Identifying, among crystals that contain zirconium, a crystal of given band gap

This search looks for a crystal with a band gap of 4.0 eV, within 0.2 eV, among 12 crystals that contain zirconium. Each candidate is calculated separately with r2SCAN as implemented in VASP 6.6.1.

The formation energy of each candidate is known from earlier calculations and is listed below.

\begin{tabular}{lr}
\hline
candidate & formation energy (eV/atom) \\
\hline
Zr3TiO8 (I4/mmm) & -3.55 \\
ZrHf2N2 (R3m) & -1.67 \\
ZrHf2TiO8 (C222) & -3.71 \\
ScZrBC2 (Cmcm) & -0.79 \\
ZrHfSi2O8 (Pmmm) & -3.04 \\
LaYZr2O7 (Imma) & -3.85 \\
Sr2ZrRuO6 (I4/m) & -2.87 \\
BaCaZr2O6 (Cmcm) & -3.60 \\
Zr2CN (Pnma) & -1.39 \\
ZrZnAl2N4 (Pm) & -1.30 \\
Zr3SiO8 (P-43m) & -3.58 \\
Zr3Al3C5 (P6\_3/mmc) & -0.76 \\
\hline
\end{tabular}

Earlier results show that for crystals that contain zirconium the band gap is mostly smaller when the formation energy is higher. The choice of candidates follows this trend. For the first candidate, Zr3Al3C5, the band gap comes out as 0.0 eV. The result is too low. The next candidate therefore has a lower formation energy: Zr3TiO8, at -3.55 eV/atom, which gives 2.2 eV. This is below the target, so a crystal with a lower formation energy is taken next: LaYZr2O7, with a formation energy of -3.85 eV/atom. It gives 3.9 eV. This lies within the tolerance, which identifies this crystal as the one sought.